Search among crystals of space group Pmn2_1 for a target formation energy

We searched 13 crystals of space group Pmn2_1 for one with a formation energy of -2.800 eV/atom (within 0.070 eV/atom). Candidates were calculated one after another with PBE+U in VASP 6.6.1. The table below lists the volume per atom of each candidate, taken from earlier calculations.

| candidate | volume per atom (Å³) |
|---|---|
| VTlAg2O4 | 16.58 |
| Na5CoO4 | 13.86 |
| Na3NiAg2O4 | 14.15 |
| Mn2Zn2CrO8 | 10.73 |
| Li4NiF7 | 11.98 |
| Cr2CdB2O7 | 10.31 |
| Li2MnSiO4 | 10.88 |
| Mg2VMn2O8 | 10.73 |
| CaHoMn2O6 | 11.16 |
| MnAg5O4 | 15.38 |
| Na2MnSnO4 | 15.76 |
| MnTl5O4 | 26.15 |
| EuBe2Si2O7 | 11.13 |

Earlier results for crystals of space group Pmn2_1 showed that those with a larger volume per atom mostly have a higher formation energy. This guided the choice of candidates.

First calculated was Na2MnSnO4, with a formation energy of -1.960 eV/atom. Too high. The next candidate, CaHoMn2O6, had a smaller volume per atom of 11.16 Å³ and came out at -2.799 eV/atom. This was the crystal we were looking for, so the search ended after two runs.